For ZnSiN2 (P3m1), the pressure giving a volume per atom of 10.432 Å³, to within 0.030 Å³, was sought through a series of calculations with PBE in VASP. The runs were restricted to the following settings: 0, 3, 6 and 9 GPa.

Starting at 3 GPa, the calculation returned 10.589 Å³.

The result up to this point was too high. Because pressure lowers the volume per atom, the setting was changed to 6 GPa. This gave 10.421 Å³.

With this value inside the tolerance, the search was complete after two runs.